**Screening crystals that contain cobalt for a target volume per atom**

Among 12 crystals that contain cobalt, we look for a volume per atom of 14.306 Å³. Anything within 0.300 Å³ will do. The volume per atom comes from PET-OMat-S calculations in UPET 0.3.1, done for one candidate after another.

The mean atomic mass needs no new calculation. Here are the known values for all candidates.

```
candidate	structure	mean atomic mass (u)
Co5Re3	Pmm2	106.7
MnFe2Co	R-3m	56.4
FeCoNi4B6	Cm	34.5
Fe3Co2Ni	Cmmm	57.3
CoNiPt6Si4Ge4	Cm	105.7
YInCo2	Pmma	80.4
CoNi3Pd2	Amm2	74.6
AlCoAgPt	F-43m	97.2
CoNiPd2	Cmmm	82.6
CoB	Pnma	34.9
Ti3Co2Mo	Fmm2	59.6
Fe2Co3Ru	P4/mmm	64.9
```

We can use a trend seen in crystals that contain cobalt. Those with a higher mean atomic mass mostly have a larger volume per atom. Our first calculation is for CoNiPd2. It gives 13.214 Å³. With the result below the target, the search moved to AlCoAgPt, whose mean atomic mass is higher at 97.2 u, and obtained 14.463 Å³. This crystal meets the target, 14.306 Å³, and we stop after two runs.